To find a net spin moment per atom of 0.957 μB, within 0.060 μB, among 13 crystals that contain iron, we evaluate the candidates one at a time with PBEsol in FLEUR. Previous calculations fix the density of states near the Fermi level of every candidate. The table below gathers these results.

```
candidate             DOS within 0.2 eV of the Fermi level (states/eV per atom)
FePd2Pt (Heusler)                                                          0.82
MnFeSi (P6_3/mmc)                                                          0.72
Fe4Co4N (I4/mmm)                                                           1.01
FeCoPd (P3m1)                                                              1.19
Fe3Pd3Pt2 (P-4m2)                                                          0.91
MnFe2Pt (I4/mmm)                                                           0.91
FePt (CsCl type)                                                           1.37
FeCo2Ni (P-6m2)                                                            1.15
MnFe5Co2Pt2 (P4/mmm)                                                       0.90
FeCoB2 (P2_1/m)                                                            0.48
FeNiO2 (P4/mmm)                                                            0.98
FeCoB (Ima2)                                                               0.73
FePtB2 (Amm2)                                                              0.44
```

Among crystals that contain iron, a higher density of states near the Fermi level mostly goes with a larger net spin moment per atom, as earlier results show. The search uses this to pick candidates.

1. We begin with MnFe5Co2Pt2 and obtain 1.699 μB.
2. The value lies above the target, and FeCoB2, with a lower density of states near the Fermi level of 0.48 states/eV per atom, comes next. The calculation yields 0.000 μB.
3. The linear estimate from the two latest results points to a density of states near the Fermi level near 0.72 states/eV per atom. The closest remaining candidate is MnFeSi, at 0.72 states/eV per atom, which yields 0.876 μB.
4. From the last two results, a linear estimate places the target at a density of states near the Fermi level of about 0.74 states/eV per atom. We choose FeCoB, whose density of states near the Fermi level of 0.73 states/eV per atom is nearest, and obtain 0.953 μB.

This crystal is the one the search looks for, so the search ends.